## Finding a crystal with a wanted longitudinal speed of sound among crystals of space group R3m

We search 14 crystals of space group R3m for a longitudinal speed of sound of 6.35 km/s, within 0.10 km/s. Candidates are calculated one by one with PBE in the unnamed plane-wave code. The candidates and their known mean atomic mass are as follows.

```json
[
  {"candidate": "Sn4SeS7", "mean atomic mass (u)": 65},
  {"candidate": "Cd3Hg2Se2S3", "mean atomic mass (u)": 99},
  {"candidate": "YSc2GaN4", "mean atomic mass (u)": 38},
  {"candidate": "ZnGaTlO4", "mean atomic mass (u)": 58},
  {"candidate": "GaInO3", "mean atomic mass (u)": 47},
  {"candidate": "Ge4TeSe3", "mean atomic mass (u)": 82},
  {"candidate": "InBSb2", "mean atomic mass (u)": 92},
  {"candidate": "In4SbAsP2", "mean atomic mass (u)": 90},
  {"candidate": "Ga4SbAsP2", "mean atomic mass (u)": 67},
  {"candidate": "Zn2TeSe", "mean atomic mass (u)": 84},
  {"candidate": "MgHgTeSe", "mean atomic mass (u)": 108},
  {"candidate": "NbCu3Se3S", "mean atomic mass (u)": 69},
  {"candidate": "ZnBe3Te2S2", "mean atomic mass (u)": 51},
  {"candidate": "Al4SbAsP2", "mean atomic mass (u)": 46}
]
```

A guide for crystals of space group R3m: when the mean atomic mass is higher, the longitudinal speed of sound is mostly lower. Earlier results show this.

1. The first calculation, for Sn4SeS7, gives a longitudinal speed of sound of 3.99 km/s.
2. Since the value is too low, the next candidate has a lower mean atomic mass. That is YSc2GaN4, with 38 u. Its result is 7.49 km/s.
3. Assuming a straight line through the last two results, the target lies at a mean atomic mass of about 47 u. We pick GaInO3, whose mean atomic mass of 47 u is closest, and get 6.38 km/s.

That matches the target of 6.35 km/s. The search ends here.